# Band gap of GaInO3 (R32) as a function of biaxial strain in the (0001) plane

This section determines the biaxial strain in the (0001) plane for which the band gap of GaInO3 (R32) is 1.47 eV within 0.01 eV. All runs use PBE+D3(BJ) in CP2K 2026.2. The geometries were taken from earlier relaxations with PBE. Runs are available at -2.25, -1.5, -0.75 and 0 % and at no intermediate or further settings.

The run at 0 % is the first and gives 1.33 eV.
The first run used a setting at one end of the available range, and the result was too low. Only settings on one side are therefore left, and -1.5 % was run next. It gave 1.47 eV.
Since this is close enough to 1.47 eV, the search is complete.